### Selecting from strontium-doped crystals by change in volume per atom

Using GPAW with PBE, the workflow calculates the change in volume per atom of 9 strontium-doped crystals one by one until it finds a value of -0.71 %, within 0.10 %. Each candidate's distance to the site's neighbours has been calculated before, and the table below summarizes these results.

```
candidate	crystal structure	defect	mean distance to neighbours (Å)
CaB6	Pm-3m	Sr-doped, cell of 56 atoms	3.0615
RbCdF3	cubic perovskite	Sr-doped, cell of 40 atoms	2.9067
CsMnI3	P6_3/mmc	Sr-doped, cell of 30 atoms	4.0841
KZnP	P6_3/mmc	Sr-doped, −1% biaxial strain in the (0001) plane, cell of 24 atoms	3.3898
BaNa2Si4	Ima2	Sr-doped, cell of 28 atoms	3.5937
NaLiC2	C2	Sr-doped, cell of 24 atoms	3.0238
Ca2ZnGe3H2	Pm	Sr-doped, cell of 32 atoms	2.5385
CsKF2	P4/mmm	Sr-doped, cell of 32 atoms	2.4841
Rb2CaSnCl6	R3	Sr-doped, cell of 30 atoms	2.9294
```

In earlier results for strontium-doped crystals, crystals whose distance to the site's neighbours is larger mostly have a change in volume per atom that is smaller, which serves as a guide for the selection.

The first candidate is Sr-doped RbCdF3, whose change in volume per atom comes out as 0.65 %.

This is too high, so the next candidate should have a larger distance to the site's neighbours. The choice is Sr-doped KZnP, whose distance to the site's neighbours is 3.3898 Å, and it gives -1.55 %.

A straight line through the last two results puts the target at a distance to the site's neighbours of about 3.2053 Å. Of the remaining candidates, Sr-doped CaB6 comes closest with 3.0615 Å, and it gives 0.46 %.

After three runs, the workflow stops without a crystal that meets the target of -0.71 %. The results and the search rule both point to a distance to the site's neighbours between 3.0615 Å and 3.3898 Å, but no candidate left untried lies there. Of the crystals computed, Sr-doped KZnP came nearest, with -1.55 %.